We search 10 crystals of space group R-3m that contain niobium for an elastic constant C11 of 256.7 GPa, with a tolerance of 10.0 GPa, calculating one candidate at a time with PBEsol in the unnamed code.

The table below lists the mean nearest-neighbour distance of every candidate, taken from earlier calculations.

| candidate | mean nearest-neighbour distance (Å) |
|---|---|
| Ta2Nb3 | 2.80 |
| TiNbAl2Ru4 | 2.61 |
| Nb2Mo3 | 2.73 |
| NbW4 | 2.74 |
| TaNbC2 | 2.22 |
| Nb2Fe3Mo | 2.52 |
| Nb2W3 | 2.74 |
| ZrNbSi2 | 2.59 |
| ScNbC2 | 2.24 |
| TaNb3C4 | 2.22 |

For crystals of space group R-3m that contain niobium, previous calculations suggest that as the mean nearest-neighbour distance rises, the elastic constant C11 tends to fall. We choose the next candidate on that basis.

1. We start with Nb2W3. Its elastic constant C11 is calculated to be 399.4 GPa.
2. Too high. A larger mean nearest-neighbour distance should help, so Ta2Nb3 is next, with a mean nearest-neighbour distance of 2.80 Å. It gives 257.1 GPa.

The target of 256.7 GPa is met within the tolerance, so this is the crystal we wanted.